### A target maximum zone-centre phonon frequency without LO shift among crystals that contain germanium

Which of 17 crystals that contain germanium has a maximum zone-centre phonon frequency without LO shift of 753.8 cm⁻¹, to within 20.0 cm⁻¹? We calculate the maximum zone-centre phonon frequency without LO shift with GFN1-xTB in tblite, one candidate at a time.

The following table collects the bulk modulus of the candidates, as found in earlier calculations.

```
candidate    structure  bulk modulus (GPa)
Si4GeSn           Imm2                  78
SiGeSn2           P3m1                  65
SiGe4Sn5            Cm                  65
Ge3C             P-3m1                  99
SiGe7             Amm2                  66
Ge5PbC6           P3m1                 151
Ge4SnC3           P3m1                 107
Si3Ge2Sn          Imm2                  75
SiGe          wurtzite                  76
Co2Ni2Si3Ge         Pm                 125
SiGe7            P-43m                  70
Ge6SnPb             Pm                  61
SiGe3            P-4m2                  73
Si8GeSn            R3m                  78
Si4GeSn           P3m1                  72
Si3Ge2SnC2          Cm                 112
ZrSi3Ge3C         P3m1                  88
```

In earlier results for crystals that contain germanium, candidates with a higher bulk modulus have mostly had a higher maximum zone-centre phonon frequency without LO shift, which points the search in a useful direction.

For the first candidate, SiGe7 (P-43m), the calculation gives 305.4 cm⁻¹. Since this falls short, we choose a candidate with a higher bulk modulus, namely Co2Ni2Si3Ge (125 GPa). Its result is 381.7 cm⁻¹. That is too low, so next we take a crystal with a higher bulk modulus: Ge5PbC6, whose bulk modulus is 151 GPa. It gives 768.4 cm⁻¹. This is the crystal we were looking for, and the search ends here.